### Dependence of the strain normal to the plane of AlN (rock salt) on the biaxial strain in the (111) plane

The question here is which biaxial strain in the (111) plane gives AlN (rock salt) a strain normal to the plane of −0.110 %, within 0.020 %. It is answered by a series of PET-MAD-S 1.6 calculations in UPET 0.3.1. Calculations are available only at the settings -1.6, -0.8, +0.8 and +1.6 %.

The initial run is made at −0.8 % and gives 0.081 %. At this stage the value was too high. It is known that a crystal that is stretched in a plane usually gets thinner across it. The search therefore turned to +1.6 %, and the result was −0.214 %. From the last two runs, a linear estimate puts the target at roughly +0.75 %. At +0.8 %, the nearest setting available, the result is −0.116 %. Since this value is within the tolerance of the target value, no further runs are needed.